### Share of Ga replaced by Al as a means of setting the lattice parameter a of Hf2Ga (I4/mcm)

The question taken up next concerns Hf2Ga (I4/mcm): which share of Ga replaced by Al gives it a lattice parameter a of 6.743 Å, to within 0.005 Å? It is settled by calculations with PBE in GPAW 26.7.0. Calculations are available at 0, 25, 50, 75 and 100 % and at no other settings.

At 75 %, the starting point, the result is 6.804 Å.

Too high as it stands, the result leaves open which direction to take, so a second calculation follows at 25 %. It yields 6.752 Å.

Moving the same way as before, but further, the next run at 0 % gives 6.727 Å.

The neighbouring settings 0 % and 25 % bracket the target of 6.743 Å, yet neither result lies within the tolerance. The closer of the two is 25 %, with 6.752 Å. A straight line between the two results reaches the target at about 16 %.